This search runs through 9 crystals that contain zinc one at a time, calculating the maximum zone-centre phonon frequency without LO shift with PET-OMat-S in UPET 0.3.1, until one gives 595.9 cm⁻¹ within 20.0 cm⁻¹. Known values of the mean nearest-neighbour distance, from previous calculations, for all candidates:

| candidate | structure | mean nearest-neighbour distance (Å) |
|---|---|---|
| Mg2ZnCdS4 | P3m1 | 2.4406 |
| ZnCdSb4 | F222 | 2.8020 |
| Zn2Ga2C3 | R3m | 2.0277 |
| ZnSiO3 | R3c | 1.8383 |
| Zn2Pb2SeS3 | P3m1 | 2.5618 |
| Mn3ZnN | Pm-3m | 2.0566 |
| TiZn3 | Cu3Au type | 2.7714 |
| ZnNiAuRh | F-43m | 2.6340 |
| ZnCu2GeSe4 | I-4 | 2.4316 |

Previous results on crystals that contain zinc indicate that the maximum zone-centre phonon frequency without LO shift is mostly lower when the mean nearest-neighbour distance is larger. This trend directs the search. The first candidate is Zn2Pb2SeS3. Its maximum zone-centre phonon frequency without LO shift comes out as 292.4 cm⁻¹. The result falls short of the target. Next comes Mn3ZnN, whose mean nearest-neighbour distance is smaller at 2.0566 Å. Result: 604.6 cm⁻¹. This crystal is the one sought, and the search stops after two runs.